Task: find the biaxial strain in the (001) plane at which the mean nearest-neighbour distance of ZrHfTi2O8 (I-4) reaches 1.9100 Å, within 0.0008 Å. Each run calculates the mean nearest-neighbour distance with MACE-MPA-0 in MACE. The available settings are 0, +0.5, +1 and +1.5 %. Runs at other settings are not possible.

A first run at +1 % yields 1.9204 Å. The current value is too high. Since stretching a crystal usually moves its atoms apart, the next run uses 0 %, which gives 1.9104 Å. The tolerance is met, which completes the search after two runs.